Screening crystals of space group Cm that contain arsenic for a target transverse speed of sound

This entry follows a search through 9 crystals of space group Cm that contain arsenic for a transverse speed of sound of 2.9 km/s, within 0.1 km/s. Each candidate is calculated in turn with PET-OMAD-S, using UPET 0.3.1. The volume per atom of every candidate is already known from earlier calculations:

```
candidate      volume per atom (Å³)
Al3Ga3As2N4                    13.9
Ba2Mg4Sb3As                    30.3
Al2AsP                         21.6
Ga3SbAsP                       23.5
In4SbAsP2                      28.2
Al2B4Sb2AsP3                   16.9
Al3SbAs2                       24.9
Al3Ga3SbAs3P2                  22.7
TaNbAs2                        17.5
```

In earlier results for crystals of space group Cm that contain arsenic, the ones with a larger volume per atom have mostly had a lower transverse speed of sound. We use this to pick the next candidate. A first calculation for Al3Ga3As2N4 gives a transverse speed of sound of 4.0 km/s. The result is above the target, so the next candidate should have a larger volume per atom. Al3Ga3SbAs3P2, with 22.7 Å³, comes out at 3.0 km/s. This is the crystal the search was after, found after two runs.